## Share of Pd replaced by Pt as a means of setting the Young's modulus of PdSe2 (Pa-3)

At which share of Pd replaced by Pt does the Young's modulus of PdSe2 (Pa-3) attain 72.2 GPa, within a tolerance of 1.0 GPa? This question is addressed by MACE-MPA-0 calculations in MACE 0.3.16. Runs could be performed exclusively at 0, 25, 50, 75 and 100 %, and no intermediate settings were considered.

At 100 %, the first result is 85.4 GPa. A result that is too high at the outermost setting leaves only one direction open. The subsequent run therefore used 75 %, for which the value was 78.8 GPa. A linear estimate based on the last two runs places the target near 50 %. The closest available setting is 50 %, which yields 72.0 GPa. With this result inside the tolerance, the search is complete after three runs in total.